# Searching crystals of space group R-3m for a desired density

Among 12 crystals of space group R-3m, we look for one with a density of 6.3 g/cm³, within 0.2 g/cm³, calculating the density with PBE+D4 in CP2K 2026.2 for one candidate at a time. Below, the candidates are listed together with their known mean atomic mass.

\begin{tabular}{lr}
\hline
candidate & mean atomic mass (u) \\
\hline
ZnCu & 64 \\
ZnAu & 131 \\
BaCdCl2F2 & 60 \\
KNaF2 & 25 \\
CsNaF2 & 48 \\
InCuO2 & 53 \\
LiAlO2 & 16 \\
BaMgSe2 & 80 \\
MgSiN2 & 20 \\
Bi2Te2Se & 150 \\
RbNaF2 & 37 \\
KLi6BiO6 & 28 \\
\hline
\end{tabular}

In earlier results for crystals of space group R-3m, candidates with a higher mean atomic mass mostly also had a higher density, so we let the mean atomic mass steer the search.

First in line is Bi2Te2Se. Its density is 7.8 g/cm³.

Being above the target, this calls for a candidate with a lower mean atomic mass. ZnAu, at 131 u, gives 13.8 g/cm³.

Contrary to the rule of thumb, ZnAu takes us further from the target. The mean atomic mass evidently does not decide everything, and the search goes on. To bring the result down, we pick a crystal with a lower mean atomic mass, namely KLi6BiO6 (28 u), and obtain 4.2 g/cm³.

Following a straight line through the previous two results, the target lies at a mean atomic mass of about 51 u. We therefore take InCuO2, whose mean atomic mass of 53 u is closest among the rest, and obtain 6.2 g/cm³.

That result lies within the tolerance, which makes this crystal the one sought. The search took four runs in total.